The question here is which of 13 crystals of space group I4/mmm has a volume per atom of 14.97 Å³, within 0.50 Å³. The volume per atom is calculated for one candidate at a time with PBEsol in VASP. Listed below is the mean atomic mass of each candidate, which is already known.

| candidate | mean atomic mass (u) |
|---|---|
| BaRh2P2 | 81 |
| K3BrCl2 | 45 |
| Sc2Al5Rh | 41 |
| Co2RuSi6 | 43 |
| Hf2TiO6 | 56 |
| FeP | 43 |
| Ti2Pd | 67 |
| ZrNb2 | 92 |
| Ba4Zr2HfPbO12 | 65 |
| Mn3Zn2O5 | 38 |
| TlCu2Te2 | 117 |
| Mn3N2 | 39 |
| SrAu2Si2 | 108 |

Among crystals of space group I4/mmm, a higher mean atomic mass has mostly gone with a larger volume per atom in earlier results, and the choice of candidates follows this.

With BaRh2P2 as the first candidate, the result is 19.15 Å³. The result is too high, so the next candidate should have a lower mean atomic mass: Ba4Zr2HfPbO12, at 65 u, which gives 14.75 Å³. Since the result is close enough to the target of 14.97 Å³, this is the crystal sought, found after two runs.